Which pressure gives the wanted minimum direct gap for NaLiI6O16 (P-4)

The minimum direct gap of NaLiI6O16 (P-4) should come to 2.85 eV, within 0.02 eV. The question is which pressure achieves this. Runs with PBE in the unnamed code are used to find out. Only 0, 2.5, 5 and 10 GPa can be used. Other settings are not available for runs.

The first run is at 10 GPa. It gives 2.77 eV. Run one sat at the edge of the available settings. It came out too low. The remaining candidates all lie on one side. Next is 5 GPa. Its value is 2.85 eV. The result meets the target of 2.85 eV within the tolerance. The search stops after two runs.